### Ti2InC (P6_3/mmc): volume per atom as a function of strain along [11-20] under uniaxial stress

The question is at which strain along [11-20] under uniaxial stress the volume per atom of Ti2InC (P6_3/mmc) reaches 14.75 Å³, within 0.01 Å³. Calculations with PBEsol in GPAW answer it. Each run must use one of the settings 0, +0.75, +1.5 and +2.25 %.

At 0 % the result is 14.64 Å³. It is known that stretching a crystal usually gives it more volume. The value reached so far is too low. The next run therefore uses +1.5 %. Its result is 14.77 Å³. The runs at 0 % and +1.5 % lie on either side of the target. A run at +0.75 %, in between, gives 14.71 Å³. The results for +0.75 % and +1.5 % straddle 14.75 Å³. The two settings are neighbours, so no setting lies between them. Neither result is close enough. The closest setting is +1.5 %, with a value of 14.77 Å³. The target would be reached at about +1.25 % on a straight line.